At which biaxial strain in the (100) plane does the volume per atom of NbAs (I4_1md) reach 17.661 Å³, within 0.050 Å³? This is answered with r2SCAN calculations in VASP. The accessible settings are limited to -2.4, -1.2, 0, +1.2 and +2.4 %, and no intermediate values can be run.

Starting at −1.2 %, the result is 17.342 Å³. Because stretching a crystal usually gives it more volume, a value that is too low indicates which side to search next. The choice is +1.2 %, giving 17.801 Å³. From a linear estimate through the last two runs, the target lies near +0.5 %. The run at 0 %, the closest available, gives 17.574 Å³. No setting meets the tolerance. The target of 17.661 Å³ lies between the results for 0 % and +1.2 %, which are neighbouring settings, but neither result is close enough. The closest is 0 %, with 17.574 Å³. A straight line between the two results reaches the target at about +0.5 %.